Among 9 crystals that contain tantalum, we look for one with a formation energy of -0.695 eV/atom, to within 0.060 eV/atom. Candidates are calculated one after another with r2SCAN in VASP 6.6.1. The table gives the mean nearest-neighbour distance of the candidates, taken from earlier calculations.

```
candidate            mean nearest-neighbour distance (Å)
Ta2Nb4C3 (Cm)                                      2.192
Ta5Ge3PbC3 (P3m1)                                  2.277
TaNbP2 (P-6)                                       2.439
YTaNi2Sn2 (R3m)                                    2.548
ScTaO4 (P2_1/c)                                    1.994
Ta4Fe4Bi3Sb (P-43m)                                2.592
HfTi2TaSi4 (Pmmm)                                  2.616
TaNb4VN6 (P-6)                                     2.072
ScTaZnPt (P4mm)                                    2.787
```

For crystals that contain tantalum, earlier results indicate that the formation energy is mostly higher where the mean nearest-neighbour distance is larger. The choice of candidates follows this trend.

We start with TaNb4VN6. The result is -1.327 eV/atom. The value is below the target. The next candidate, Ta2Nb4C3, has a larger mean nearest-neighbour distance of 2.192 Å and yields -0.662 eV/atom. This crystal meets the target -0.695 eV/atom within the tolerance, so it is the one sought. The search ends after two runs.